We search 9 crystals of two elements for a minimum direct gap of 2.85 eV, within 0.08 eV. Candidates are calculated one by one with PBEsol+D3(BJ) in GPAW. The geometries come from an earlier relaxation with r2SCAN+D3(BJ). The mean atomic mass is already known for each candidate.

```
candidate  structure  mean atomic mass (u)
PbI2          P6_3mc                153.67
SnO2       CdI2 type                 50.24
BeSe        wurtzite                 43.99
ZnTe            R-3m                 96.49
TeBr4       I4_1/amd                 89.44
TeI4        I4_1/amd                127.04
SnS2       CdI2 type                 60.94
AsI3             R-3                113.91
Bi2Se3          R-3m                130.97
```

Earlier results on crystals of two elements show mean atomic mass and minimum direct gap moving in opposite directions in most cases. So a higher mean atomic mass points to a smaller minimum direct gap. Bi2Se3 is tried first. Its minimum direct gap is 0.30 eV. Since the value is too low, the next candidate has a lower mean atomic mass. That is BeSe, with 43.99 u. Its result is 4.13 eV. A linear estimate from the last two points gives a mean atomic mass of about 73.06 u. Of those left, SnS2 comes nearest, with 60.94 u. It gives 1.83 eV. With a straight line through the last two results, we expect the target near a mean atomic mass of 53.42 u. We take SnO2 (50.24 u) and get 2.01 eV. This search found nothing. The target was 2.85 eV. Read with the search rule, the results so far put the mean atomic mass of the wanted crystal between 43.99 u and 50.24 u. No remaining candidate has a mean atomic mass in that range. The nearest result was 2.01 eV, for SnO2.